The target is a band gap of 1.65 eV for TiPbBi2O6 (R3), within 0.02 eV. The setting to vary is the biaxial strain in the (0001) plane. Each run uses LDA+U in SIESTA 5.4.2. Runs are possible only at -1, 0, +1 and +2 %.

First run: −1 %. Result: 1.94 eV. The first value was too high, and it came from an end setting. Only one direction is open. The next run uses 0 % and gives 1.83 eV. Draw a straight line through the last two results. It meets the target near +1.6 %. So the next run is at +2 %, which gives 1.64 eV. This is within the tolerance of the target value. We stop here after three runs.